### A target ionisation energy among films with (001) faces that contain oxygen

Which of 10 films with (001) faces that contain oxygen has an ionisation energy of 7.9 eV, within 0.1 eV? Candidates are calculated one at a time with LDA using Quantum ESPRESSO.

Each candidate has a known mean nearest-neighbour distance from previous calculations. The table shows these values.

```
candidate     crystal structure                    film  mean nearest-neighbour distance (Å)
WPbO4(001)               I4_1/a                   5.8 Å                                1.921
Ti3S2O4(001)                  –   9 Å, S at the surface                                1.911
MgCdO2(001)                   –  8 Å, Cd at the surface                                2.087
MgO(001)              rock salt                   8.3 Å                                2.075
TaNO(001)                P2_1/c                  10.1 Å                                1.959
TiO2(001)              P4_2/mnm                   8.8 Å                                1.792
Ti3O5(001)                 Cmcm                   4.9 Å                                1.839
SiO2(001)              P4_12_12                   5.2 Å                                1.561
AgTcO4(001)              I4_1/a                  11.1 Å                                1.837
AlGaO3(001)                C2/m                  11.0 Å                                1.828
```

Earlier results for films with (001) faces that contain oxygen show a trend. Those with a larger mean nearest-neighbour distance mostly have a lower ionisation energy. This trend guides the choice of candidates.

1. For Ti3O5(001), the first candidate, the ionisation energy is 5.0 eV.
2. The last result is too low. A smaller mean nearest-neighbour distance should help, so SiO2(001) (1.561 Å) is calculated. It gives 7.9 eV.

The result is within the tolerance of the target. This crystal is the answer, found after two runs.